**Search for a wanted refractive index among crystals of space group P-31m**

Among 10 crystals of space group P-31m, the task is to find one with a refractive index of 2.120, within 0.030. The refractive index is calculated with PBEsol in VASP 6.6.1, one candidate at a time. The following table gives the band gap of the candidates, based on earlier calculations.

```
candidate  band gap (eV)
SnSb2O6            0.980
PbSb2O6            1.899
In2MoO6            1.996
GeSb2O6            1.420
GaSiO3             3.747
Li2SnF6            5.135
Li2HfF6            7.639
CdSb2O6            1.514
PbAs2O6            2.189
CaSb2O6            2.814
```

Since earlier results for crystals of space group P-31m mostly pair a larger band gap with a lower refractive index, the band gap of each candidate serves as a guide to its refractive index. The search begins with GeSb2O6. Its refractive index is 2.305. This is too high, so the next candidate has a larger band gap: CaSb2O6, whose band gap is 2.814 eV. It gives 1.900. A linear estimate puts the target at a band gap of about 2.057 eV. Of the remaining crystals, In2MoO6 comes closest with 1.996 eV, and its calculation gives 2.653. A straight line through the last two results puts the target at a band gap of about 2.575 eV. Of the candidates left, PbAs2O6 comes nearest, at 2.189 eV, and it gives 2.134. The result lies within the tolerance, which makes this the crystal the search set out to find.